## Dependence of the lattice parameter c of Sc6FeSb2 (P-62m) on share of Sc replaced by Hf

For Sc6FeSb2 (P-62m), the aim is a lattice parameter c of 3.6338 Å within 0.0100 Å, reached by varying the share of Sc replaced by Hf. The runs use SCAN in VASP 6.6.1. Runs can be carried out at 0, 16.7, 66.7, 83.3 and 100 %, and at no other setting.

At 100 %, the initial run gives 3.5118 Å.
The value from the first run, made at the end of the available range, is too low. The search accordingly moves to the settings that remain on one side, beginning with 83.3 %, which gives 3.5977 Å.
The last step moved in the right direction but not far enough, so the next run is made at 66.7 %. It gives 3.6309 Å.
This value lies within the tolerance of the target, so the search stops here.